Screening crystals of space group I4/mcm for a chosen Debye temperature

A Debye temperature of 117.95 K, within 10.00 K, is sought among 11 crystals of space group I4/mcm, calculating the candidates one by one with PET-OMat-S in UPET. The following table gives, for each candidate, the mean nearest-neighbour distance obtained in earlier calculations.

\begin{tabular}{lr}
\hline
candidate & mean nearest-neighbour distance (Å) \\
\hline
InTlTe2 & 3.059 \\
Al2Pt & 2.641 \\
Fe5SnB2 & 2.125 \\
VMo4Si2Ge & 2.530 \\
NaGaS2 & 2.513 \\
Th2Cu & 3.022 \\
KPb2Br5 & 3.051 \\
Mg2Ni & 2.648 \\
Ta2Ni & 2.566 \\
CoGe2 & 2.520 \\
TlSe & 2.930 \\
\hline
\end{tabular}

Among crystals of space group I4/mcm, a larger mean nearest-neighbour distance has mostly come with a lower Debye temperature in earlier results, which guides the selection. The calculation for VMo4Si2Ge, taken first, yields 501.31 K. Too high. Moving to a larger mean nearest-neighbour distance, the next candidate is KPb2Br5 (3.051 Å), which gives 121.27 K. This crystal is therefore the one sought, found after two runs.